Task: find the share of Si replaced by Ge at which ZrPtSi2 (Pmn2_1) has a density of 9.13 g/cm³, give or take 0.05 g/cm³. Each run uses PBE in Quantum ESPRESSO. The available settings are 0, 25, 50, 75 and 100 %. No others can be run.

To begin, we take 50 %. This yields 9.24 g/cm³. That is too high. A second point is needed to see the trend. At 100 % the value is 9.88 g/cm³.

That step went the wrong way. We turn back and try 0 %, on the other side. It gives 8.92 g/cm³. From the last two runs, a linear estimate gives roughly 22 %. The closest setting we can use is 25 %. There the value is 9.10 g/cm³. This is within the tolerance, so the search ends.